Finding the pressure that gives Cs2TeI6 (Fm-3m) a target band gap

To find the pressure that brings the band gap of Cs2TeI6 (Fm-3m) to 1.37 eV (within 0.01 eV), I ran a series of r2SCAN calculations with GPAW. The settings available are 0, 0.5, 1, 1.5 and 2 GPa. No other values can be run.

I started at 2 GPa, which gives 1.31 eV. Since the opening run sat at an extreme of the available settings and fell short, there is only one direction left to go. The next choice is therefore 1 GPa, which gives 1.43 eV. The linear estimate through the last two runs is about 1.50 GPa. Running the nearest setting, 1.5 GPa, gives 1.37 eV. That is within the tolerance, so the search stops here.